Goal: find the biaxial strain in the (0001) plane at which the volume per atom of WMo3N4 (P-3m1) equals 9.972 Å³ to within 0.030 Å³. Method: PET-OMAD-S calculations in UPET 0.3.1. Runs can be done at -2, -1, 0, +1 and +2 %, and at no other setting.

At 0 %, the first run gives 9.865 Å³. The next run uses +2 % and gives 10.121 Å³. This choice follows from two facts: the value so far is too low, and stretching a crystal usually gives it more volume. A linear estimate from the last two runs puts the target near +0.8 %. We use the closest available setting, +1 %. It gives 9.992 Å³. The value is close enough to the target of 9.972 Å³, so no further run is needed.

The runs described in this section appear in the table below, in the order in which they were carried out.

\begin{tabular}{lr}
\hline
strain (\%) & volume per atom (Å³) \\
\hline
0 & 9.865 \\
2 & 10.121 \\
1 & 9.992 \\
\hline
\end{tabular}